### Target band gap among crystals of space group C2 that contain selenium

It is to be determined which of 9 crystals of space group C2 that contain selenium reaches a band gap of 0.765 eV, with a tolerance of 0.040 eV. The calculations are run one candidate at a time in GPAW, with r2SCAN+D3(BJ).

Already available for all candidates is the mean atomic mass, as listed below.

| candidate | mean atomic mass (u) |
|---|---|
| NaSbP2Se6 | 68.05 |
| Pt2SnSe4S2 | 98.76 |
| AgSbP2Se6 | 76.54 |
| TeSe2 | 95.18 |
| TeSeO6 | 37.82 |
| Te5Se | 119.50 |
| Te2Se | 111.39 |
| CuSbP2Se6 | 72.11 |
| AuSbP2Se6 | 85.45 |

Earlier results for crystals of space group C2 that contain selenium show that those with a higher mean atomic mass mostly have a smaller band gap. This was used to guide the choice of candidates. A first calculation for Te5Se yields 0.404 eV. The value lies below the target, and a candidate with a lower mean atomic mass is taken: Te2Se (111.39 u), which gives 0.517 eV. Fitting a straight line to the last two results gives a mean atomic mass of about 93.59 u. So TeSe2 is next, at 95.18 u. Its result is 0.765 eV. Since the result lies within the tolerance of the target, the search among the crystals is ended here, after three runs.